## A target maximum atomic spin moment in crystals of space group Cmc2_1

So we have 11 crystals of space group Cmc2_1 to pick from. Target maximum atomic spin moment: 1.231 μB, tolerance 0.100 μB. Calculations are PBEsol in VASP, one crystal at a time.

Here is what earlier calculations give for the mean nearest-neighbour distance of each candidate.

| candidate | mean nearest-neighbour distance (Å) |
|---|---|
| MnS | 2.32 |
| MnSe | 2.46 |
| MnO | 1.98 |
| MnTe | 2.66 |
| MgCu2O3 | 1.94 |
| TaVO4 | 1.94 |
| Ca3Mn2O7 | 1.99 |
| BaNiF4 | 2.08 |
| TiTaO4 | 1.93 |
| NiO | 1.90 |
| Na2FeO3 | 1.93 |

We look at earlier results for crystals of space group Cmc2_1. Those with a larger mean nearest-neighbour distance mostly show a larger maximum atomic spin moment. So we choose with that in mind.

For MnTe, the maximum atomic spin moment is 4.032 μB. That's our starting point. The value is too high, so we move to a smaller mean nearest-neighbour distance. We take BaNiF4 (2.08 Å) and get 1.683 μB. From the last two points, a straight line gives a mean nearest-neighbour distance of roughly 1.97 Å. MnO is closest among the rest, at 1.98 Å. We get 4.020 μB. That's the wrong way for MnO, even though the rule of thumb said otherwise. So the mean nearest-neighbour distance isn't everything. The search goes on. To bring the value down I chose NiO, with a smaller mean nearest-neighbour distance (1.90 Å). It gives 1.254 μB. That is within the tolerance of the target. So we have found it, after four runs.